### Finding the share of Ca replaced by Zn that gives CaTe (NiAs type) a chosen lattice parameter c

Calculations with AM05 in SIESTA are used to find out at which share of Ca replaced by Zn the lattice parameter c of CaTe (NiAs type) equals 7.2247 Å, within 0.0600 Å. Only the following settings are available for runs: 0, 33.3, 50, 83.3 and 100 %.

At 50 %, the starting point, the result is 6.9956 Å. This is too low, and one run cannot tell us which way to go. A second run at 33.3 % gives 7.2346 Å. The result at 33.3 %, 7.2346 Å, is close enough to 7.2247 Å, and we stop after two runs. For the exact value of 7.2247 Å, interpolation between the runs gives a setting of about 34.0 %.